### Finding the share of S replaced by Se that gives BiSbS3 (R3m) a chosen formation energy

The task is to find the share of S replaced by Se at which the formation energy of BiSbS3 (R3m) reaches -0.339 eV/atom, within 0.003 eV/atom. We answer this with PBE+D3(BJ) calculations in VASP 6.6.1. The available settings are 0, 33.3, 66.7 and 100 %. Calculations at any other setting cannot be requested.

The first run, at 33.3 %, gives -0.388 eV/atom.

This is below the target, and one run does not show which way to go, so a second run is made at 66.7 %. It gives -0.340 eV/atom. With that, the target is reached within the tolerance and the workflow stops.